At which share of I replaced by Cl does the density of K2Na2I2O (I4/mmm) reach 2.33 g/cm³, within 0.06 g/cm³? Calculations with r2SCAN in the unnamed plane-wave code answer this. Only the settings 0, 25, 50, 75 and 100 % are available for a run, and the search stays within them.

At 75 %, the first calculation yields 2.22 g/cm³.

This is too low, and a single run does not show which way to go. A second run at 50 % gives 2.52 g/cm³.

The search ends without a setting that fits. The results for the neighbours 50 % and 75 % enclose the target of 2.33 g/cm³, but each misses it by more than the tolerance. The best available choice is 75 %, which gives 2.22 g/cm³, while a straight line between the two points reaches 2.33 g/cm³ at about 66 %.